This search covers 17 crystals of three elements. The target Young's modulus is 183 GPa, with a tolerance of 10 GPa. One candidate at a time is calculated with SevenNet-l3i5, using SevenNet. We already have the mean nearest-neighbour distance of each candidate from earlier calculations. The values are as follows.

```
candidate,mean nearest-neighbour distance (Å)
TiTaFe2 (Heusler),2.6113
YSc2N3 (P2/m),2.3034
Co2NiRh (P3m1),2.4745
Al5GaN6 (P31m),1.9062
Ta6AlSi (Pm-3),2.6537
Rh3Si2Se2 (R-3m),2.4369
Ru4GeC3 (R3m),1.9943
MgGaIn2 (I-4m2),3.1447
NbPO4 (Cmmm),1.7791
Hf4TiC5 (R-3m),2.2860
VSiGe (Fdd2),2.5337
Sc5InN6 (Cmmm),2.2511
Ni4Si3Ge (P2_1),2.3719
AlInTe2 (R-3m),2.9862
VRuSi (half-Heusler),2.4625
PbGeO3 (R3c),2.0767
AlGa2As3 (Imm2),2.4869
```

Earlier results for crystals of three elements show a pattern. Those with a larger mean nearest-neighbour distance mostly have a lower Young's modulus. This guides our choice among them.

The first candidate is Hf4TiC5. Its Young's modulus comes out at 422 GPa. Since the result is too high, the next candidate has a larger mean nearest-neighbour distance. It is MgGaIn2, whose mean nearest-neighbour distance is 3.1447 Å. The calculation gives 6 GPa. The last two results define a straight line. That line reaches the target at a mean nearest-neighbour distance of about 2.7793 Å. Of the candidates left, Ta6AlSi is nearest (2.6537 Å). It yields 182 GPa. The value meets the target of 183 GPa. The search ends with this crystal.